The aim is to find the biaxial strain in the (001) plane that brings the minimum direct gap of Al4Sb3P (P-43m) to 1.716 eV with a tolerance of 0.020 eV. Calculations are carried out at the GLLB-SC level in GPAW. All structures had been optimised with PBEsol before the present calculations. The search is restricted to the discrete settings -3, -2, -1 and 0 %.

The search begins at −3 %, where the value is 1.323 eV. Because the first run, performed at the limiting setting, fell short of the target, the search is confined to one side, and −2 % is evaluated next, yielding 1.461 eV. A linear estimate from the two latest runs gives approximately −0.2 %. Running at the nearest available setting, 0 %, yields 1.724 eV. This value meets the target within the tolerance, and no further calculations are required.